We look among 15 crystals of three elements for one with a mean nearest-neighbour distance of 2.461 Å, within 0.030 Å. The candidates are calculated one after the other with PET-OMat-S, using UPET 0.3.1.

The candidates, with their known mean atomic mass, are listed in the following table.

```json
[
  {"candidate": "TaMoN2", "structure": "Imm2", "mean atomic mass (u)": 76.23},
  {"candidate": "Hf2Si3C5", "structure": "R3m", "mean atomic mass (u)": 50.13},
  {"candidate": "HfV3O8", "structure": "P2/m", "mean atomic mass (u)": 38.28},
  {"candidate": "Si6SnC", "structure": "Cm", "mean atomic mass (u)": 37.40},
  {"candidate": "Fe6CoGe", "structure": "P4/mmm", "mean atomic mass (u)": 58.33},
  {"candidate": "AlMoSi", "structure": "P3_212", "mean atomic mass (u)": 50.34},
  {"candidate": "Al4CuIr5", "structure": "P4/mmm", "mean atomic mass (u)": 113.26},
  {"candidate": "Ge2TeS", "structure": "P4/mmm", "mean atomic mass (u)": 76.23},
  {"candidate": "NbV2B3", "structure": "I4/mmm", "mean atomic mass (u)": 37.87},
  {"candidate": "Co3Ni3Cu2", "structure": "R-3m", "mean atomic mass (u)": 60.00},
  {"candidate": "Mn3Co3Pt2", "structure": "P4mm", "mean atomic mass (u)": 91.47},
  {"candidate": "MnRu3Ge4", "structure": "R3", "mean atomic mass (u)": 81.08},
  {"candidate": "YAl2N3", "structure": "P2_1/m", "mean atomic mass (u)": 30.82},
  {"candidate": "Zn5Te4Se", "structure": "R3m", "mean atomic mass (u)": 91.63},
  {"candidate": "Fe6RuGe", "structure": "P4/mmm", "mean atomic mass (u)": 63.60}
]
```

Earlier results for crystals of three elements show that those with a higher mean atomic mass mostly have a larger mean nearest-neighbour distance. This guides the choice of the next candidate.

First, TaMoN2 is calculated, giving 2.206 Å.

Since the value falls short of the target, the next candidate should have a higher mean atomic mass. This is Mn3Co3Pt2, at 91.47 u, which yields 2.553 Å.

The result is above the target. We therefore move to a lower mean atomic mass and take MnRu3Ge4 (81.08 u), which gives 2.463 Å.

This crystal is therefore the one we were looking for, and no further candidates need checking.